**Searching crystals that contain ruthenium for a wanted density**

There are 13 crystals that contain ruthenium to choose from. We look for one with a density of 11.062 g/cm³, within 0.300 g/cm³. The density is calculated with PBE in SIESTA, one candidate at a time. The table below lists the candidates with their known mean atomic mass.

| candidate | structure | mean atomic mass (u) |
|---|---|---|
| MgRuAs2 | R3m | 68.80 |
| PdRuMo2 | P4/mmm | 99.85 |
| Ca2RuO4 | I4/mmm | 35.03 |
| LiRuN | P6_3mc | 40.67 |
| TaMnAlRu | F-43m | 90.98 |
| TiCuAgRu | I-4m2 | 80.09 |
| Sr2TiRuO6 | I4/m | 42.02 |
| RuMo | P4/mmm | 98.51 |
| Ir3Ru7 | P3m1 | 128.42 |
| Hf2RuWN4 | Pmmm | 87.24 |
| Ru4Si3C | R3 | 62.57 |
| RuS2 | Pnnm | 55.06 |
| AlRu | CsCl type | 64.03 |

Earlier results for crystals that contain ruthenium show a trend. Those with a higher mean atomic mass mostly have a higher density. We use this to choose the next candidate. First comes AlRu. The calculated density is 7.816 g/cm³. We are below the target. Next is TaMnAlRu, with a higher mean atomic mass of 90.98 u. Its result is 10.621 g/cm³. A linear estimate from the last two results points to a mean atomic mass near 95.22 u. The closest remaining candidate is RuMo (98.51 u). The result is 11.028 g/cm³. The value agrees with 11.062 g/cm³ within the tolerance. So this crystal is the one we wanted.